For WMoSi4 (C2/m), the question was at which biaxial strain in the (001) plane its in-plane stress would equal -4.77 GPa, to within 0.90 GPa. Runs with PET-OMAD-S in UPET 0.3.1 were made to answer it. The calculations were restricted to the settings -2, -1, +1 and +2 %, and no other values were accessible.

The search began at -2 %, which gave -10.34 GPa. The result up to this point had been too low. As more stretching needs more tensile stress, +1 % lay on the side that should correct this, and it gave 4.38 GPa. A linear estimate from the last two runs put the target at about -0.9 %, so the next run was made at the nearest available setting, -1 %. It gave -5.03 GPa. The result lay within the tolerance of the target, so the search for -4.77 GPa was complete after three runs.